The goal is a volume per atom of 14.352 Å³ for CuW (R-3m), with a tolerance of 0.030 Å³. We vary the biaxial strain in the (0001) plane and calculate each case with SevenNet-0 in SevenNet. Not every setting can be computed. The runs are limited to -2.25, -1.5, -0.75 and 0 %.

We start at 0 %. The result is 14.699 Å³.

Here the result is too high. Since stretching a crystal usually gives it more volume, we can tell where to look rather than guess. The next run uses -1.5 %, and it yields 14.353 Å³.

This is within the tolerance of the target, so the search ends after two runs.